### In-plane stress of Si4Ge3PbC2 (R3m) as a function of biaxial strain in the (0001) plane

This section determines the biaxial strain in the (0001) plane at which the in-plane stress of Si4Ge3PbC2 (R3m) reaches -3.38 GPa, within 0.40 GPa. The question is answered by calculations with rev-vdW-DF2 in VASP. For this purpose, computations are limited to the values -2.4, -1.2, +1.2 and +2.4 %.

A first calculation is carried out at +2.4 % and returns 4.11 GPa. The result so far is too high. The relation that more stretching needs more tensile stress determines the side on which the search continues, and the calculation at +1.2 % yields 2.15 GPa. According to a linear estimate from the last two runs, the target lies at about -2.2 %. The calculation is carried out at -2.4 %, the nearest available setting, and produces -4.41 GPa. With the target bracketed by the runs at -2.4 % and +1.2 %, an intermediate setting of -1.2 % is tried, giving -2.43 GPa. Although the results for the adjacent settings -2.4 % and -1.2 % enclose the target of -3.38 GPa, both lie outside the tolerance. Of the two, -1.2 % gives the closer value, -2.43 GPa. On a linear interpolation the target would be reached at about -1.8 %.